The question is at which biaxial strain in the (0001) plane the density of TaNbC2 (R-3m) reaches 10.767 g/cm³, within 0.020 g/cm³. Calculations with MACE-MPA-0 in MACE 0.3.16 answer it. Only the settings 0, +1.2, +2.4 and +3.6 % are available for runs.

At 0 % the result is 10.920 g/cm³.

It is known that stretching a crystal usually lowers its density. The value reached so far is too high. The next run therefore uses +1.2 %. Its result is 10.774 g/cm³.

This value counts as a match for the target of 10.767 g/cm³. The search ends here.